### Finding the share of Ti replaced by Hf at which Ti4AlRu5 (P4/mmm) reaches a target distance to the site's neighbours

Target: a distance to the site's neighbours of 2.8207 Å for Ti4AlRu5 (P4/mmm), with a tolerance of 0.0040 Å. We vary the share of Ti replaced by Hf and calculate each case with PET-MAD-S 1.6 in UPET. Any run has to use one of 0, 5, 12.5 and 25 %. Settings in between are not available.

The first run, at 5 %, gives 2.8593 Å. That is too high. One run does not tell us which way to go, so we try 25 % next and get 2.8999 Å.

Wrong direction. We switch to 0 % on the other side and get 2.8226 Å. That lands within the tolerance around the target 2.8207 Å, and we stop.